The ionisation energy of films that contain germanium and the choice of a candidate

Among 8 films that contain germanium, a crystal is sought whose ionisation energy is 4.66 eV, within 0.06 eV. Each candidate is calculated in turn with rSCAN, using VASP. Structural relaxation had been carried out earlier with PBE, not with the method of these calculations.

Values of band gap from prior calculations are available for all candidates:

| candidate | crystal structure | film | band gap (eV) |
|---|---|---|---|
| ZnGeN2(11-20) | R3m | 9.7 Å | 0.41 |
| Mg2GeSe3(11-20) | P-3m1 | 7.9 Å | 1.49 |
| Si3Ge(010) | Imm2 | 19.3 Å, H-capped | 0.65 |
| Si2GeN4(010) | P2_1/m | 7.5 Å | 1.20 |
| GeSnTeS(010) | Cm | 8.4 Å | 0.99 |
| SiGe(110) | zinc blende | 21.8 Å, H-capped | 1.01 |
| SiGeO4(100) | Cmmm | 12.3 Å | 3.18 |
| Ge2SnTe2Se(11-20) | P3m1 | 8.5 Å | 0.87 |

For films that contain germanium, previous results indicate that the ionisation energy is mostly higher where the band gap is larger. Candidates are chosen accordingly.

For the first candidate, Ge2SnTe2Se(11-20), the ionisation energy is found to be 4.99 eV. As the value is above the target, Si3Ge(010) is tried next, having a smaller band gap (0.65 eV). It yields 4.60 eV. This crystal fulfils the requirement. No further candidates are examined.